For LaY3O6 (Cm), the strain along [001] under uniaxial stress is varied until the volume per atom equals 14.599 Å³ within 0.006 Å³. Each run is a MACE-MPA-0 calculation in MACE 0.3.16. The accessible settings are limited to -0.8, 0, +0.8 and +1.6 %.

Run 1 at +0.8 %: 14.641 Å³. Stretching a crystal usually gives it more volume. With the value too high, this points to 0 % as the next setting. Result: 14.603 Å³. The result meets the target of 14.599 Å³ within tolerance. The search ends after two runs.